Here we want to know what pressure brings the Fermi velocity of HfTiN2 (P4/mmm) to 7.627 ×10⁵ m/s, within a tolerance of 0.009 ×10⁵ m/s. Each step is a calculation with PBEsol using VASP 6.6.1. You cannot pick any value you like here. Runs are possible at 0, 2, 4 and 6 GPa, and at no other settings.

To begin, a run at 6 GPa yields 7.804 ×10⁵ m/s.

At this point the search has one direction open: the first run used an end setting and its value was too high. So 2 GPa is next, and it gives 7.692 ×10⁵ m/s.

Using a straight line through the two latest results, the estimate is about -0.3 GPa. The closest setting we can use is 0 GPa, and it yields 7.633 ×10⁵ m/s.

That is within the tolerance of the target, so the search is finished.

For reference, here are all the runs from this walkthrough, listed in the order they were carried out.

```
pressure (GPa)  mean Fermi velocity (×10⁵ m/s)
6                                        7.804
2                                        7.692
0                                        7.633
```